The search covers 11 crystals of two elements and looks for a minimum direct gap of 6.4 eV within 0.1 eV. Each candidate is calculated in turn with PBEsol0 in the unnamed code. All calculations use structures relaxed earlier with PBEsol. The following table gives the mean atomic mass of every candidate, known in advance.

| candidate | mean atomic mass (u) |
|---|---|
| SiC (zinc blende) | 20.0 |
| TiO2 (I4_1/amd) | 26.6 |
| InS (Pnnm) | 73.4 |
| TiO2 (Pbcn) | 26.6 |
| TlBr (rock salt) | 142.1 |
| TiO2 (P2_1/c) | 26.6 |
| TlI (rock salt) | 165.6 |
| ScN (P6_3/mmc) | 29.5 |
| TiO2 (P4_2/nmc) | 26.6 |
| TiO2 (rutile) | 26.6 |
| Ta2O5 (I4/mmm) | 63.1 |

For crystals of two elements, the minimum direct gap is mostly smaller where the mean atomic mass is higher, according to earlier results. The next candidate is chosen on this basis.

Starting with TlBr, the result is 3.1 eV.

Since the value is too low, the next candidate is SiC, whose mean atomic mass is lower (20.0 u). Result: 6.4 eV.

With this crystal the target 6.4 eV is met, and the search ends after two runs.